# Finding the strain along [0001] under uniaxial stress that gives ScInCu2O4 (P-31m) a chosen mean nearest-neighbour distance

We want the strain along [0001] under uniaxial stress that brings the mean nearest-neighbour distance of ScInCu2O4 (P-31m) to 1.9441 Å, to within 0.0020 Å. Calculations with PBE in VASP 6.6.1 are used to find it. Runs are limited to -1.5, 0, +1.5 and +3 %, and no other setting can be chosen.

The search begins with a run at 0 %, which gives 1.9298 Å. The current value is too low. Since stretching a crystal usually moves its atoms apart, the next setting has to lie on the side that corrects this, which is +1.5 %. It gives 1.9430 Å. With that, the target is reached within the tolerance and the workflow stops.